This search covers 10 films that contain antimony. The target is a surface energy of 0.651 J/m², within 0.030 J/m², and each candidate gets its own PBEsol run in GPAW.

The table lists the mean nearest-neighbour distance of each candidate from earlier calculations.

| candidate | crystal structure | film | mean nearest-neighbour distance (Å) |
|---|---|---|---|
| AuGe2SbTe5(11-20) | P3m1 | 4.2 Å | 2.690 |
| Ga5SbAs4(100) | Imm2 | 8.2 Å | 2.470 |
| GaIn4Sb5(100) | Imm2 | 6.8 Å | 2.750 |
| Mg2Cu2SnSb(100) | Pmn2_1 | 4.3 Å | 2.579 |
| GeSb(001) | rock salt | 5.7 Å | 2.710 |
| AlIn2Sb2P(010) | Cm | 8.8 Å | 2.520 |
| AlGa2Sb2As(010) | Imm2 | 8.5 Å | 2.550 |
| B3BiSbAs(11-20) | P3m1 | 7.3 Å | 2.145 |
| Ir2SbAsS2(001) | P2_1 | 5.9 Å | 2.346 |
| KCo2SbAs(100) | I4mm | 7.6 Å | 2.509 |

In films that contain antimony, a lower surface energy mostly goes with a larger mean nearest-neighbour distance, according to earlier results. This guides the search.

For GeSb(001), the first candidate, the surface energy is 0.273 J/m². The value is below the target. We move to a smaller mean nearest-neighbour distance and try AlIn2Sb2P(010) (2.520 Å), which gives 0.545 J/m². A straight line through the last two results puts the target at a mean nearest-neighbour distance of about 2.446 Å. Of the remaining crystals, Ga5SbAs4(100) comes nearest (2.470 Å). It gives 0.643 J/m². This is the crystal we wanted. We stop here.